Adjusting the share of As replaced by P to reach a wanted density in Sc3B5As8 (Pm)

The density of Sc3B5As8 (Pm) depends on the share of As replaced by P. We look for the share of As replaced by P at which it equals 3.157 g/cm³, within 0.070 g/cm³. All runs use PBEsol in the unnamed plane-wave code. The calculations are limited to the settings 0, 12.5, 50, 87.5 and 100 %.

A first calculation at 50 % yields 4.069 g/cm³. The value exceeds the target. We do not yet know the direction of change, so a second run is made at 12.5 %. The result is 4.744 g/cm³. Going that way made things worse. So we go the other way, to 100 %, and obtain 3.166 g/cm³. That is close enough to 3.157 g/cm³. No further run is needed.